The question addressed was at which biaxial strain in the (0001) plane the band gap of CaBe2CS (P3m1) attains 1.353 eV, within 0.008 eV. It was answered by PBE calculations performed with Quantum ESPRESSO. No runs can be carried out except at 0, +1.2, +2.4 and +3.6 %.

Initially, 0 % was used, and 1.237 eV was obtained.

A value below the target was obtained in the first run, which used a setting at one end of the range. The search is therefore continued on the one remaining side, with +1.2 %. The result is 1.300 eV.

Drawing a straight line through the last two points yields about +2.2 % for the target. The next run was therefore performed at +2.4 %, giving 1.350 eV.

The tolerance is met, and the search is concluded with three runs in total.